Among 12 crystals that contain vanadium, a crystal with an elastic constant C12 of 154.4 GPa, within 10.0 GPa, is sought. Each elastic constant C12 comes from a SevenNet-0 calculation in SevenNet, done one candidate after another. From earlier calculations, the formation energy is known for every candidate:

```
candidate,structure,formation energy (eV/atom)
VMnAlCo,F-43m,-0.39
VMnAs2,P-3m1,-0.35
YVRu2,P4/mmm,-0.29
Ta2VN3,P-6,-0.90
V2C,Fd-3m,-0.46
TaNb2VN4,P4/mmm,-0.90
V2Ni,antifluorite,0.30
Ti2V,P-6m2,0.09
ZrVN2,P-6m2,-1.22
ZrVIrSi2,I-4m2,-0.78
TaVCN,R-3m,-0.79
TaVN2,P-6m2,-0.91
```

Earlier results for crystals that contain vanadium show that those with a higher formation energy mostly have a lower elastic constant C12, and this guides the choice.

For the first candidate, Ti2V, the result is 101.7 GPa. YVRu2 follows, as its formation energy of -0.29 eV/atom is lower and the last result was too low. The result is 149.3 GPa. Here the result falls within the tolerance, identifying this crystal as the one looked for.